Calculations with PBE in SIESTA are used, one candidate at a time, to find which of 11 crystals that contain sodium reaches a minimum direct gap of 0.7 eV, allowing 0.1 eV. All structures were first relaxed with PBEsol, and the properties were then calculated on those geometries. The candidates are listed below together with their known mean atomic mass.

```json
[
  {"candidate": "NaY2CuS4", "structure": "Cmcm", "mean atomic mass (u)": 49.1},
  {"candidate": "NaLaTi2O6", "structure": "P4/mmm", "mean atomic mass (u)": 35.4},
  {"candidate": "NaAlTe2", "structure": "I4/mcm", "mean atomic mass (u)": 76.3},
  {"candidate": "NaNbO3", "structure": "R3c", "mean atomic mass (u)": 32.8},
  {"candidate": "Na2Ge2Se5", "structure": "Cmcm", "mean atomic mass (u)": 65.1},
  {"candidate": "Na6ICl5", "structure": "Cmmm", "mean atomic mass (u)": 36.8},
  {"candidate": "NaInTe2", "structure": "I4/mcm", "mean atomic mass (u)": 98.3},
  {"candidate": "NaScZr2O6", "structure": "P4/mmm", "mean atomic mass (u)": 34.6},
  {"candidate": "NaScZn4N4", "structure": "P2/m", "mean atomic mass (u)": 38.5},
  {"candidate": "Na2TaNbO6", "structure": "R3", "mean atomic mass (u)": 41.6},
  {"candidate": "NaLiB2F8", "structure": "Amm2", "mean atomic mass (u)": 17.0}
]
```

Earlier results for crystals that contain sodium point to a tendency for the minimum direct gap to be smaller when the mean atomic mass is higher, and the search makes use of this.

The calculation for Na2TaNbO6, the first candidate, yields a minimum direct gap of 2.6 eV.

As the result is too high, the search moves to a higher mean atomic mass and takes Na2Ge2Se5 (65.1 u), which comes out at 1.7 eV.

The last two results, taken on a straight line, point to a mean atomic mass of about 91.2 u, so NaInTe2 is chosen, whose mean atomic mass of 98.3 u is closest among those left. It gives 0.7 eV.

The result lies within the allowed deviation from the target, and this crystal ends the search.